The band gap of Zn3Cd3Te4Se2 (P3m1) depends on the strain along [1-100] under uniaxial stress. Runs with GLLB-SC in GPAW 26.7.0 are used to find where it comes to 0.641 eV, within 0.004 eV. The structures used here come from an earlier relaxation with PBE. Runs can only be done at 0, +1, +2 and +3 %. Nothing in between is available.

The first run, at 0 %, gives 0.672 eV.

With the first run at an extreme setting giving too high a value, there was only one way to go, and +2 % was run next, giving 0.612 eV.

The linear estimate from the last two runs puts the target near +1.0 %. We run at +1 %, the closest setting, and obtain 0.641 eV.

This lies within the tolerance, and the search ends.